The question addressed here is at which uniaxial strain along z the volume per atom of TiO2 (rutile) comes to 9.93 Å³ within 0.02 Å³. Calculations with LDA in the unnamed code provide the answer. Calculations are available only at the settings -3, -2.4, -1.8, -1.2, -0.6 and 0 %.

The opening run is made at 0 % and gives 10.06 Å³. The value obtained so far is too high. Since stretching a crystal usually gives it more volume, the next run uses −1.8 %, which gives 9.88 Å³.

The last two runs, joined by a straight line, point to roughly −1.30 %. At −1.2 %, the closest setting that can be used, the result is 9.94 Å³. This is within the tolerance, and the search ends after three runs.